Among 10 crystals of four elements, we seek one whose Debye temperature is 275 K, within 10 K. Calculations with PBEsol+D3 in SIESTA 5.4.2 check the candidates one at a time. Past calculations have worked out the volume per atom for each of these crystals. The table below collects them.

\begin{tabular}{lrr}
\hline
candidate & structure & volume per atom (Å³) \\
\hline
CsNaGeF6 & F-43m & 16.77 \\
AlGaTl2Se4 & I-42m & 25.10 \\
MgCd3Se2S2 & P3m1 & 25.08 \\
K2BiSbO6 & R3 & 16.44 \\
Cd2HgTe2Se & I-4m2 & 31.90 \\
ZnIn2SnO6 & R3 & 12.11 \\
CdHgSeS & P3m1 & 25.57 \\
AlTlAsP & R3m & 24.74 \\
Al2AgAuS4 & I-4 & 20.27 \\
SiBPN4 & R3 & 11.90 \\
\hline
\end{tabular}

A rule of thumb guides the next pick. In earlier results for crystals of four elements, those with a larger volume per atom mostly have a lower Debye temperature.

For AlGaTl2Se4, the first candidate, the Debye temperature is 193 K. Too low. Al2AgAuS4 has a smaller volume per atom, namely 20.27 Å³, so it comes next. It gives 209 K. To bring the value up, we need a smaller volume per atom. CsNaGeF6 has 16.77 Å³ and gives 268 K. So the search has found its crystal. It took three runs.